Among 9 crystals that contain yttrium, we look for one whose volume per atom comes to 13.335 Å³, with a tolerance of 0.600 Å³. We compute the volume per atom candidate by candidate, using PBEsol in VASP.

Before the search, we collect the known mean atomic mass of every candidate in a table.

| candidate | mean atomic mass (u) |
|---|---|
| Y3HfN4 (Cmmm) | 63 |
| YSn3 (Fm-3m) | 111 |
| YZnSn (Ima2) | 91 |
| YSc3Ga3In2N9 (P31m) | 44 |
| Y3Al3Ga2N8 (Cm) | 37 |
| YAl4N5 (Immm) | 27 |
| Y2Se3 (P-3m1) | 83 |
| YSc8AlN10 (Cmmm) | 31 |
| Y4ZnAs4O (P-43m) | 74 |

Earlier results for crystals that contain yttrium show that those with a higher mean atomic mass mostly have a larger volume per atom. I use this to guide the choice.

We start with YAl4N5, whose volume per atom comes out at 9.668 Å³.

The value falls short of the target. We therefore try YSc3Ga3In2N9, which has a higher mean atomic mass of 44 u, and obtain 11.237 Å³.

Drawing a straight line through the last two points, we find the target at a mean atomic mass of roughly 67 u. We choose Y3HfN4, whose mean atomic mass of 63 u lies closest, and obtain 13.356 Å³.

This matches 13.335 Å³ within the tolerance, so the search ends here after three runs.